### Pressure required for a target band gap of BaClF (P4/nmm)

Calculations with PBE in CP2K determine the pressure at which the band gap of BaClF (P4/nmm) comes to 5.438 eV, within 0.006 eV. Runs can be performed at 0, 1.5, 3 and 4.5 GPa and at no other setting.

Starting at 3 GPa gives 5.358 eV. Since the result is too low and the direction is not yet known, a second run at 4.5 GPa follows, giving 5.311 eV.

A straight line through the last two runs reaches the target at about 0.4 GPa. The nearest available setting, 0 GPa, gives 5.439 eV. The result is within the tolerance, so the search stops here, after three runs.